Calculations with r2SCAN, carried out in VASP 6.6.1, are used to find the biaxial strain in its plane at which Al5InTe3Se3 (single layer) has a mean nearest-neighbour distance of 2.553 Å, to within 0.002 Å. At settings other than 0, +1, +2 and +4 %, no runs could be done.

The search begins at 0 %, where the result is 2.536 Å. It is known that stretching a crystal usually moves its atoms apart. With the current value too low, the search therefore moves to +2 %, where the result is 2.554 Å. The deviation from the target is now within the tolerance, and the search is concluded. The interpolated setting for exactly 2.553 Å is about +1.89 %.